The question here is which biaxial strain in the (0001) plane gives SiO2 (P3_121) a minimum direct gap of 5.943 eV, within 0.008 eV. I calculated it with LDA in VASP. Runs are possible at 0, +1.2, +2.4 and +3.6 % and at no other settings.

I began with 0 % and got 6.043 eV. Since the starting setting was already an extreme one and the result was too high, I could only move in one direction. The next run, with +1.2 %, gives 5.993 eV. By a straight line through the two latest results the target lies at about +2.4 %. At +2.4 %, the closest available, I get 5.940 eV. This meets the target of 5.943 eV within the tolerance, and I stopped after three runs.